**Search over biaxial strain in the (0001) plane for a target density in CdZnS2 (P3m1)**

This search looks for the biaxial strain in the (0001) plane that brings the density of CdZnS2 (P3m1) to 4.54 g/cm³ within 0.01 g/cm³. All runs use Stillinger-Weber in LAMMPS 22 Jul 2025. The available settings were limited to 0, +1.5, +3 and +4.5 %.

The first run, at +4.5 %, gives 4.30 g/cm³. With the value too low, the choice of the next setting follows from the fact that stretching a crystal usually lowers its density. It is +1.5 %, with a result of 4.45 g/cm³. The last two runs, joined by a straight line, point to about −0.3 %. The run is made at 0 %, the nearest available setting, with a result of 4.54 g/cm³. With this value inside the tolerance, the search stops after three runs.